Which of 14 crystals that contain tungsten has a formation energy of -0.12 eV/atom, within 0.02 eV/atom? The formation energy is calculated for one candidate at a time with PET-OMAD-S in UPET. As a guide, the known values of the mean atomic mass are listed below for each candidate.

| candidate | structure | mean atomic mass (u) |
|---|---|---|
| W2SiC | P-6m2 | 101.9 |
| W2C | Pnnm | 126.6 |
| TaWGe2 | R-3m | 127.5 |
| TaNb2W3C5 | Cm | 88.9 |
| TiW6 | Fmmm | 164.4 |
| TaWMo10 | I4/mmm | 110.4 |
| NbW3CN3 | Cm | 87.3 |
| WMoSi4 | P4/mmm | 65.4 |
| TaW3Mo2B2P2 | Pm | 100.8 |
| Ti3WSi5Ge3 | P2 | 57.1 |
| TaAl2W3Mo2 | C2 | 122.3 |
| NbAl6W | Cmmm | 54.8 |
| NbW2Mo | C2/m | 139.1 |
| VW2 | Fmmm | 139.5 |

Earlier results for crystals that contain tungsten show that those with a higher mean atomic mass mostly have a higher formation energy. This tendency guides the choice among the candidates.

1. The search begins with VW2. Its formation energy is -0.05 eV/atom.
2. Because this is too high, the search moves to TaWGe2, a crystal with a lower mean atomic mass of 127.5 u. Its result is 0.42 eV/atom.
3. The calculation for TaWGe2 does not follow the rule of thumb, since the result moves away from the target. Other factors besides the mean atomic mass matter, so we continue. With the result above the target, we continue with NbAl6W, whose mean atomic mass is lower at 54.8 u. It gives -0.28 eV/atom.
4. The last two results define a straight line that reaches the target at a mean atomic mass of about 71.4 u. The nearest candidate still available is WMoSi4, with 65.4 u, and its result is -0.52 eV/atom.
5. Against the expected trend, WMoSi4 moves the result away from the target, which shows that the mean atomic mass is not all that counts. We continue the search. With the result below the target, we continue with TaAl2W3Mo2, whose mean atomic mass is higher at 122.3 u. It gives -0.13 eV/atom.

The search thus ends with this crystal, which meets the target within the tolerance.